Runs with PBEsol in the unnamed plane-wave code are used to find the pressure at which ZrTi2VSi4 (Pmm2) reaches a lattice parameter c of 4.06 Å. A deviation of up to 0.03 Å is accepted. Calculations are available only at 0, 4, 8 and 16 GPa.

The starting point is 0 GPa. There the value is 4.56 Å.

A result that is too high calls for a change of setting. The change is chosen because pressure usually shortens the lattice parameters. 8 GPa is taken next. It yields 4.41 Å.

The last step brought the value closer but not close enough. The search continues to 16 GPa. The result is 4.04 Å.

The result matches the target of 4.06 Å within the tolerance. No further run is needed.

An exact value of 4.06 Å corresponds to about 15.57 GPa, by interpolation between the runs.